We search 9 crystals that contain zinc for one with a shear modulus of 36 GPa to within 1 GPa. Candidates are calculated one after another using MACE-MPA-0+D3(BJ) in MACE. Earlier calculations provide the formation energy for every candidate. These values are collected below.

| candidate | structure | formation energy (eV/atom) |
|---|---|---|
| Mg3Zn2CdO6 | Cm | -2.126 |
| MgZn2Se3 | P3m1 | -0.862 |
| Mg2ZnCdSe2S2 | C2/m | -0.983 |
| Rb2ZnNiCl6 | P-3m1 | -1.536 |
| Mg4Zn3O7 | R3m | -2.333 |
| ZnSnAsP | Cc | -0.162 |
| ZnSnSe2 | R3m | -0.420 |
| MgZnO2 | Pmn2_1 | -2.213 |
| MgZnCdO3 | Cm | -1.845 |

For crystals that contain zinc, earlier results indicate that the shear modulus is mostly lower when the formation energy is higher. The search makes use of this. The search begins with MgZnO2. Its shear modulus is 43 GPa. The result lies above the target. Moving to a higher formation energy, we calculate MgZnCdO3 (formation energy -1.845 eV/atom) and find 31 GPa. A linear estimate from the last two results places the target near a formation energy of -1.998 eV/atom. The closest remaining candidate is Mg3Zn2CdO6 (-2.126 eV/atom), which yields 35 GPa. This value agrees with the target of 36 GPa within the tolerance, so this crystal is the one looked for.